Screening crystals that contain beryllium by longitudinal speed of sound

To identify which of 8 crystals that contain beryllium has a longitudinal speed of sound of 4.5 km/s within 0.1 km/s, we calculate the candidates one at a time with r2SCAN in VASP.

The following table gives the mean atomic mass of each candidate, available before the search.

| candidate | mean atomic mass (u) |
|---|---|
| BeAg2PbS4 (I-42m) | 70.0 |
| MgBeHg2Te4 (P3m1) | 118.1 |
| BeO (P4_2/mnm) | 12.5 |
| BeAg2SnS4 (I-42m) | 59.0 |
| BeSe (rock salt) | 44.0 |
| BeTeO4 (I-4) | 33.4 |
| BeSe (wurtzite) | 44.0 |
| BeAg2GeS4 (I-42m) | 53.2 |

For crystals that contain beryllium, earlier results link a higher mean atomic mass to a lower longitudinal speed of sound in most cases, which directs the search.

We start with BeSe (rock salt), whose longitudinal speed of sound comes out at 6.1 km/s. This is too high, so we turn to a crystal with a higher mean atomic mass: BeAg2SnS4, with 59.0 u, gives 4.6 km/s. The result identifies this crystal as the one sought.